At what share of Ni replaced by Zn does the lattice parameter a of TiNi4SiO8 (F-43m) come to 8.23 Å, within 0.01 Å? Calculations with PBEsol in Quantum ESPRESSO provide the answer. Only a fixed set of settings could be run, namely 0, 25, 50, 75 and 100 %.

A first run at 75 % resulted in 8.26 Å. Too high a value and no indication of direction led to a second run, at 50 %, which yielded 8.22 Å. With this value inside the tolerance, I ended the search, having made two runs.